## Adjustment of biaxial strain in the (001) plane for a prescribed mean nearest-neighbour distance of Sc5AlN6 (C2/m)

At which biaxial strain in the (001) plane does the mean nearest-neighbour distance of Sc5AlN6 (C2/m) reach 2.208 Å, within 0.002 Å? This is determined by calculations with PBE in Quantum ESPRESSO 7.5. No settings other than 0, +1, +2 and +3 % were considered in the calculations.

The value obtained in the first run, at 0 %, is 2.192 Å. The next run used +1 %, which gave 2.207 Å. This setting was chosen on the side indicated by physics, since stretching a crystal usually moves its atoms apart and the preceding value was too low. The deviation from the target is within the tolerance. The search was therefore closed.